This search looks for the biaxial strain in the (110) plane that gives AlRu (CsCl type) a volume per atom of 12.7 Å³, allowing 0.1 Å³. All runs are done in the unnamed plane-wave code with HISS+SOC. Only the settings -1.6, -0.8, 0, +0.8 and +1.6 % are accessible to the calculations.

Run 1 is made at 0 %. Result: 13.0 Å³. With the result too high, the search turns to the side indicated by physics: stretching a crystal usually gives it more volume. Accordingly, -0.8 % is run next and returns 12.9 Å³. A straight line through the two latest results gives about -2.40 %. The nearest setting that can be used is -1.6 %. It gives 12.7 Å³. With this result inside the tolerance of the target, the search is complete.